# Finding the pressure that gives ScRu (CsCl type) a specified change in volume per atom

This problem asks for the pressure that brings the change in volume per atom of ScRu (CsCl type) to −1.4 %, within 0.2 %. Each run is a PBE calculation in CP2K. A run may be performed at each of the settings 2, 4, 6 and 8 GPa, but at no other setting.

The search begins at 8 GPa, where the result is −5.0 %. The first run, at the extreme setting, gave a value that was too low, which leaves only one direction open. The run at 4 GPa comes next and yields −2.6 %. Taking the last two runs and assuming a straight line, the target is expected near 2.0 GPa. The nearest possible setting is 2 GPa, and it gives −1.4 %. This is within the tolerance, and the search ends here.